# Searching crystals that contain lanthanum for a target bulk modulus

This page records a search among 9 crystals that contain lanthanum for a bulk modulus of 139.8 GPa (tolerance 3.0 GPa). Calculations were done one by one with PBEsol in the unnamed code.

The formation energy of each candidate is already known from earlier calculations, and I list it in the table below.

| candidate | structure | formation energy (eV/atom) |
|---|---|---|
| La2AlSi | Amm2 | -0.58 |
| LaSc7 | P-6m2 | 0.04 |
| LaMg2TaO6 | C2/m | -2.87 |
| LaLuAl2O6 | P-3m1 | -3.18 |
| CaLa2MnO6 | R-3 | -2.94 |
| Ca2LaRuO6 | R-3 | -2.43 |
| LaH2F | P6/mmm | -1.65 |
| La2O3 | P-3m1 | -3.47 |
| La2SiGe | Amm2 | -0.81 |

In earlier results for crystals that contain lanthanum, the bulk modulus is mostly lower when the formation energy is higher. This trend guides the choice. I began with LaSc7 and got 50.1 GPa. Below the target, so I went to a lower formation energy. LaMg2TaO6 (-2.87 eV/atom) gives 134.2 GPa. That is too low, so next is a crystal with a lower formation energy: CaLa2MnO6, with -2.94 eV/atom. It gives 135.1 GPa. Since the result is below the target, I picked LaLuAl2O6, with a lower formation energy of -3.18 eV/atom. Its result is 172.1 GPa. After four runs, the search ends without a match. Going by the results so far and the rule I used to pick candidates, the crystal I am after should have a formation energy between -3.18 eV/atom and -2.94 eV/atom, but none of the untried candidates falls in that range. The closest I got was CaLa2MnO6, at 135.1 GPa.